At which biaxial strain in the (001) plane does the volume per atom of Sc5AlN6 (C2/m) equal 10.91 Å³, within 0.02 Å³? Calculations with PBE in Quantum ESPRESSO settle it. The search is limited to -0.8, 0, +0.8 and +1.6 %. Runs cannot be made at any other setting.

The opening run uses 0 %. It yields 11.02 Å³.

The value so far is too high. It is known that stretching a crystal usually gives it more volume. The next setting is therefore −0.8 %. It gives 10.90 Å³.

This is within the tolerance. The search ends.

By interpolation, the setting for exactly 10.91 Å³ is about −0.733 %.